The question is which of 10 crystals with the fluorite structure has a transverse speed of sound of 2.32 km/s, within 0.10 km/s. The transverse speed of sound is calculated with PET-OMAD-S in UPET, one candidate at a time.

The table gives the known mean atomic mass of each candidate.

| candidate | mean atomic mass (u) |
|---|---|
| CaH2 | 14.0 |
| PtSi2 | 83.8 |
| VH2 | 17.7 |
| TiAl2 | 33.9 |
| CoSi2 | 38.4 |
| PdSn2 | 114.6 |
| SrH2 | 29.9 |
| LuH2 | 59.0 |
| BaH2 | 46.4 |
| NiCu2 | 61.9 |

Among crystals with the fluorite structure, a higher mean atomic mass has mostly come with a lower transverse speed of sound in earlier results, which guides the selection.

1. First, PtSi2 is calculated, giving 1.64 km/s.
2. This result is too low, so a crystal with a lower mean atomic mass is taken next: NiCu2, with a mean atomic mass of 61.9 u. It gives 0.81 km/s.
3. Against expectation from the mean atomic mass, the result for NiCu2 lies further from the target. Further candidates follow. Since the result is too low, VH2 is taken next, with its lower mean atomic mass of 17.7 u. It gives 2.97 km/s.
4. A straight line through the two latest results suggests a mean atomic mass near 31.0 u. The remaining crystal closest to it is SrH2 (29.9 u), with a result of 2.70 km/s.
5. A straight line through the last two results puts the target at a mean atomic mass of about 47.1 u. Of the crystals left, BaH2 comes nearest, at 46.4 u, and gives 2.26 km/s.

This is the crystal in question, and no further candidates need be examined.